This section asks which pressure gives FeSbO2F2 (C2/c) a lattice parameter c of 5.340 Å, within 0.010 Å, and answers it with r2SCAN calculations in VASP. Calculations can be done at 0, 2, 4, 6 and 8 GPa and at no other setting.

At 0 GPa, the first run gives 5.490 Å.

It is known that pressure usually shortens the lattice parameters. With the current value too high, the search continues at 2 GPa, which yields 5.432 Å.

By a linear estimate from the last two runs, the target lies at about 5.2 GPa. The next run is at 6 GPa, the nearest available setting, and gives 5.336 Å.

With this value the target of 5.340 Å is met, and no further run is needed.